At which biaxial strain in the (001) plane does the band gap of LaInCu2O4 (C2/m) reach 0.95 eV, within 0.01 eV? I answer this with PBEsol calculations in VASP. Before these calculations, the structures were relaxed with PBE. I can give results for -2, -1, 0, +1 and +2 % only, since these are the settings at which runs are possible.

The first run, at 0 %, gives 1.01 eV. The value is too high. With only one run the direction is unknown, so I try -2 % next, which gives 1.10 eV. A linear estimate gives about +1.3 %. The nearest setting to that is +1 %, where the result is 0.95 eV. This is within the tolerance, so I stopped after three runs.